This search went through 11 crystals that contain sulfur to find one with a bulk modulus of 97.91 GPa, within 2.00 GPa, with the bulk modulus obtained for each candidate in turn from PET-OMAD-S calculations in UPET. For each candidate, the mean nearest-neighbour distance was available from previous calculations. These values are listed here.

| candidate | structure | mean nearest-neighbour distance (Å) |
|---|---|---|
| ZnGa4As4S | R3m | 2.405 |
| Mg2TeS | P3m1 | 2.533 |
| Mg3HgS4 | P-4m2 | 2.457 |
| NaMoSO | R3m | 2.263 |
| CsYS2 | R-3m | 2.915 |
| SnS | rock salt | 2.870 |
| MgZnCdS3 | C222_1 | 2.402 |
| ZnCdHgS3 | Imm2 | 2.432 |
| ScAgTeS | Pmm2 | 2.549 |
| Re3Sb2S3 | P-62m | 2.467 |
| Sn2SeS | P4/mmm | 2.924 |

The choice of the next candidate followed earlier results for crystals that contain sulfur, in which a larger mean nearest-neighbour distance was mostly accompanied by a lower bulk modulus.

We started with SnS, which gave 61.95 GPa.

With the result too low, we chose Mg2TeS, whose mean nearest-neighbour distance of 2.533 Å was smaller. Its calculation gave 42.49 GPa.

Against expectation from the rule of thumb, the value for Mg2TeS moved away from the target, so other factors besides mean nearest-neighbour distance played a part. The search was continued. Because the last result was too low, MgZnCdS3, with a smaller mean nearest-neighbour distance of 2.402 Å, was calculated next and gave 63.14 GPa.

Since the value was too low, the next candidate had a smaller mean nearest-neighbour distance. This was NaMoSO, with a mean nearest-neighbour distance of 2.263 Å, and it gave 97.51 GPa.

With this result close enough to 97.91 GPa, the search among the crystals was complete.